### Finding the thickness of a film with (11-20) faces at which Zn4TeS3 (P3m1) reaches a target ionisation energy

For Zn4TeS3 (P3m1), which thickness of a film with (11-20) faces brings the ionisation energy to 5.183 eV? We accept a result within 0.030 eV. Calculations are done with RPBE, using GPAW 26.7.0. The structures used here come from an earlier relaxation with PBEsol. Runs are possible only at 3.9, 5.9, 7.8 and 9.8 Å.

Starting at 7.8 Å gives 5.444 eV.

The result lies above the target. To see which way to move, we run at 3.9 Å. The value there is 5.809 eV.

The change was in the wrong direction. We switch sides and run at 9.8 Å. It gives 5.200 eV.

This meets the target of 5.183 eV. The search took three runs.